To find the pressure at which CdS (wurtzite) has a band gap of 1.24 eV within 0.01 eV, runs at several settings are calculated with PBEsol in GPAW 26.7.0. Calculations are available only at 0, 1.5, 3, 4.5 and 6 GPa.

The calculation at 0 GPa, the first in the series, gives 1.08 eV. At the first setting, which lies at the edge of the range, the value was too low. The search continues on the only side left, with 3 GPa, and the result is 1.17 eV. A linear estimate from the two latest runs gives about 5.3 GPa. Running at 6 GPa, the closest available setting, yields 1.24 eV. Since the value is now within the tolerance, no further runs are needed. The search took three runs in all.